NbBiO4 (Cmmm): lattice parameter c against pressure

Runs in VASP with PBEsol are used to find the pressure at which the lattice parameter c of NbBiO4 (Cmmm) comes to 3.161 Å, to within 0.003 Å. No setting other than 0, 4, 8, 12 and 16 GPa can be run.

A first run is made at 0 GPa. It gives 3.221 Å.

The value so far is too high. Since pressure usually shortens the lattice parameters, the next setting is 4 GPa, on the side this points to. It gives 3.203 Å.

A straight line through the last two runs reaches the target at about 13.3 GPa. The nearest available setting, 12 GPa, gives 3.172 Å.

On a linear estimate the target lies at about 14.8 GPa. The nearest setting that can be used is 16 GPa. It gives 3.159 Å.

This lies close enough to the target of 3.161 Å, and the search stops after four runs.